Search for a target effective electron mass among crystals that contain sulfur

The question is which of 15 crystals that contain sulfur has an effective electron mass of 0.370 mₑ, within 0.020 mₑ. The effective electron mass is calculated with PBEsol+D3 in SIESTA, one candidate at a time.

Values of the minimum direct gap from earlier calculations are available for all candidates and are given in the table.

<table>
<tr><th>candidate</th><th>structure</th><th>minimum direct gap (eV)</th></tr>
<tr><td>CdS</td><td>zinc blende</td><td>1.261</td></tr>
<tr><td>Zn3Te2S</td><td>I-4m2</td><td>1.317</td></tr>
<tr><td>LaAlS3</td><td>R-3c</td><td>1.258</td></tr>
<tr><td>ZnCd3SeS3</td><td>R3m</td><td>1.265</td></tr>
<tr><td>MgCd2S3</td><td>P3m1</td><td>1.720</td></tr>
<tr><td>Zn4TeS3</td><td>P3m1</td><td>0.408</td></tr>
<tr><td>Al2CS</td><td>P3m1</td><td>2.242</td></tr>
<tr><td>Mg5Se2S3</td><td>R3m</td><td>2.702</td></tr>
<tr><td>LiInS2</td><td>R-3m</td><td>1.702</td></tr>
<tr><td>Zn3CdSe2S2</td><td>Cmm2</td><td>1.464</td></tr>
<tr><td>MgZn4SeS4</td><td>R3m</td><td>1.869</td></tr>
<tr><td>In3Se2S</td><td>Cm</td><td>0.373</td></tr>
<tr><td>Cd2PbS3</td><td>I-4m2</td><td>1.332</td></tr>
<tr><td>GaIn3Se3S</td><td>P3m1</td><td>0.330</td></tr>
<tr><td>Zn4S3O</td><td>Cm</td><td>0.842</td></tr>
</table>

Among crystals that contain sulfur, a larger minimum direct gap has in earlier results mostly gone with a larger effective electron mass, which served as a guide in choosing the next candidate.

1. The first candidate is In3Se2S, whose effective electron mass comes out as 0.072 mₑ.
2. The value being too low, the search turns to Zn3CdSe2S2, which has a larger minimum direct gap (1.464 eV). Its calculated value is 0.128 mₑ.
3. This is too low, so a crystal with a larger minimum direct gap is taken next: Al2CS, with a minimum direct gap of 2.242 eV. It gives 0.366 mₑ.

This crystal is therefore the one that was sought, and the search ended there.